**Determination of the biaxial strain in the (0001) plane at which Bi4Te3S3 (R3m) attains a specified strain normal to the plane**

Calculations with PET-OMat-S+D3(BJ) in UPET 0.3.1 are used to establish the biaxial strain in the (0001) plane that gives Bi4Te3S3 (R3m) a strain normal to the plane of 3.792 %, to within 0.400 %. Only the settings -3, -1.5, +1.5 and +3 % can be used for runs.

Starting at −1.5 %, the calculation yields 2.015 %. The current value being too low, the next setting is taken on the side indicated by the fact that a crystal that is stretched in a plane usually gets thinner across it. At −3 %, 3.941 % is found. The result agrees with the target, 3.792 %, to within the tolerance. The search is therefore stopped. Interpolating between the runs, a value of exactly 3.792 % is expected at about −2.88 %.